Finding a target transverse speed of sound among crystals that contain zinc

Among 9 crystals that contain zinc, which one has a transverse speed of sound of 2.75 km/s to within 0.03 km/s? We calculate the transverse speed of sound with PBE in GPAW 26.7.0, taking one candidate at a time. Earlier calculations provide the mean nearest-neighbour distance of every candidate. These values are collected in the following table.

```
candidate   structure  mean nearest-neighbour distance (Å)
Zn2HgTe2Se      I-4m2                                2.635
Zn4SO3          P-43m                                2.065
ZnSnSb2         I-42d                                2.718
ZnSe         wurtzite                                2.479
Zn5CdSeS5        P3m1                                2.380
MgZnSiO4         Imma                                1.805
ZnS          wurtzite                                2.355
ZnTe         wurtzite                                2.668
ZnO          wurtzite                                1.999
```

We know from earlier results that, within crystals that contain zinc, a larger mean nearest-neighbour distance usually comes with a lower transverse speed of sound, and we let this guide the choice.

Our first calculation is for ZnSnSb2, and the result is 2.04 km/s. Since the value is too low, we choose ZnSe, which has a smaller mean nearest-neighbour distance of 2.479 Å. The calculation yields 2.30 km/s. A straight line through the last two results puts the target at a mean nearest-neighbour distance of about 2.065 Å. Of the candidates left, Zn4SO3 comes nearest, at 2.065 Å, and it gives 2.74 km/s. Since the result falls within the tolerance, the search ends with this crystal.